### AlInO3 (R3m): choice of biaxial strain in the (0001) plane for a target isotopically pure lattice thermal conductivity at 300 K

PBEsol calculations in VASP are used to find the biaxial strain in the (0001) plane that gives AlInO3 (R3m) an isotopically pure lattice thermal conductivity at 300 K of 32.59 W/(m K). A result within 0.20 W/(m K) counts as a match. Runs are available only at -1.5, -1, -0.5 and 0 %.

First run: 28.38 W/(m K) at 0 %.

The search began at the end of the range. That first value was too low. So the remaining settings all lie on one side. Next comes -0.5 %, which gives 29.83 W/(m K).

By a straight line through the last two results, the target lies at about -1.45 %. -1.5 % is the nearest setting that can be used. It gives 32.62 W/(m K).

The search ends here, after three runs. The result is within the tolerance.